For AlAs (zinc blende), the biaxial strain in the (110) plane giving a density of 3.71 g/cm³ within 0.01 g/cm³ is sought by calculation (PBEsol, Quantum ESPRESSO 7.5). Only the following settings are open for runs: -2.4, -1.6, -0.8 and 0 %.

First run at -2.4 %: 3.83 g/cm³.

So far the value is too high. The next run uses -1.6 %, chosen because stretching a crystal usually lowers its density. It gives 3.79 g/cm³.

From a linear estimate through the last two points, the target lies at about 0.00 %. The nearest setting available is 0 %, which gives 3.71 g/cm³.

The target was 3.71 g/cm³, and this result is within tolerance. Done.